**Searching crystals of space group Imm2 that contain nitrogen for a given density**

Here's the question. We have 12 crystals of space group Imm2 that contain nitrogen. Which one has a density of 12.1 g/cm³, within 0.2 g/cm³? We calculate the density with SevenNet-l3i5 in SevenNet 0.13.0, one candidate at a time. Here's the mean atomic mass of each candidate. That part is known already.

```
candidate   mean atomic mass (u)
Ta3CN2                        97
ZrHfCrN3                      61
Zr2TaNb2N5                    62
ZrHfTiN3                      60
Zr3HfNbN5                     62
YSc2In2N5                     48
Na3PN2O6                      19
Hf2Ti2VN5                     57
ZrHf3N4                       85
Nb2WCN2                       68
In3As2N                       85
Ti2WMoCN                      67
```

Earlier results for crystals of space group Imm2 that contain nitrogen show a pattern. Those with a higher mean atomic mass mostly have a higher density. We use that to pick the next candidate.

Let's begin with Ti2WMoCN. We get 8.9 g/cm³.

Below target. Next is ZrHf3N4, whose mean atomic mass is higher, at 85 u. We get 12.0 g/cm³.

This crystal fits. The search ends here.